Using GPAW with r2SCAN, a series of runs for Si (R-3) was made to locate the biaxial strain in the (0001) plane that gives a minimum optical phonon frequency of 143 cm⁻¹ to within 1 cm⁻¹. At -2, -1, 0, +1 and +2 %, and at no other setting, runs could be performed.

The search begins at 0 %, where the result is 152 cm⁻¹. A second run at +1 % is needed, since the first value lies above the target and says nothing about the direction. It returns 156 cm⁻¹.

The linear estimate based on the last two runs is about -2.2 %. Running at the nearest available setting, -2 %, yields 143 cm⁻¹. Since this is within the tolerance, no further runs are needed, and the search is complete after three runs.